The aim is to find the biaxial strain in the (110) plane that brings the volume per atom of Sr3ZrTi2O9 (P4/mmm) to 13.100 Å³ within 0.030 Å³. We calculate this with rigid-ion Morse in LAMMPS 22 Jul 2025. We compute this quantity only at -1, 0, +1 and +2 %.

At -1 %, the calculation yields 12.772 Å³.

The value so far is too low. Since stretching a crystal usually gives it more volume, the next run uses +1 %, which gives 13.107 Å³.

The result meets the tolerance, and no further runs are needed.